**Pressure and the lattice parameter a of Mo3Sb7 (Im-3m)**

Sought here is the pressure at which Mo3Sb7 (Im-3m) attains a lattice parameter a of 9.610 Å, within 0.006 Å, as calculated with PBE in Quantum ESPRESSO. Only the following settings are available for the runs: 0, 1, 2, 3 and 4 GPa.

At 1 GPa, the first run gives 9.636 Å. Because pressure usually shortens the lattice parameters, a value that is too high calls for a move toward 3 GPa. The run there gives 9.581 Å. Drawing a straight line through the last two results puts the target near 1.9 GPa, so the next run is at 2 GPa. It gives 9.608 Å. With this, the search is complete after three runs.